Search for the biaxial strain in the (100) plane at which LaLuO3 (P2_1/m) reaches a target band gap

For LaLuO3 (P2_1/m), the biaxial strain in the (100) plane is varied until the band gap is 3.94 eV within 0.01 eV. All runs use PBEsol in VASP 6.6.1. Calculations can be run at -1.2, 0, +1.2 and +2.4 % only.

First run at 0 %: 3.86 eV. The result lies below the target, and a single run gives no direction. The run at +1.2 % gives 3.79 eV. A linear estimate through the last two results gives about -1.4 %. Nearest available is -1.2 %: 3.94 eV. This is within the tolerance. The search is complete after three runs.